The target is a minimum direct gap of 1.144 eV for ZrSeS (P3m1), to within 0.005 eV. The setting varied is number of layers, and each run uses PBE+D3(BJ) in VASP 6.6.1. Runs exist for 1, 2, 3 and 5 layers only.

Starting at 3 layers yields 1.170 eV.

Too high, and with only one point the trend is unknown. A run at 5 layers gives 1.143 eV.

That result meets the target of 1.144 eV within the tolerance, so no further runs are needed.